For Pd4Pt2Si2Ge (Amm2), the question is which strain along [001] under uniaxial stress brings the uniaxial stress to 1.3 GPa, within 0.1 GPa. Runs with PBE in the unnamed code settle it. For this question the available settings are -1.6, -0.8, +0.8 and +1.6 %, and the answer must be drawn from among them.

The search starts at −1.6 %, where the calculation gives −1.2 GPa. It helps here to recall that more stretching needs more tensile stress. The value obtained so far is too low, so the next run uses +0.8 %, on the side this indicates, and yields 0.6 GPa. A straight line through the last two points meets the target at about +1.73 %. The nearest available setting, +1.6 %, yields 1.3 GPa. That is within the tolerance, and the search stops here.

The table below lists every run described above, in the order in which it was made.

| strain (%) | uniaxial stress (GPa) |
|---|---|
| −1.6 | −1.2 |
| 0.8 | 0.6 |
| 1.6 | 1.3 |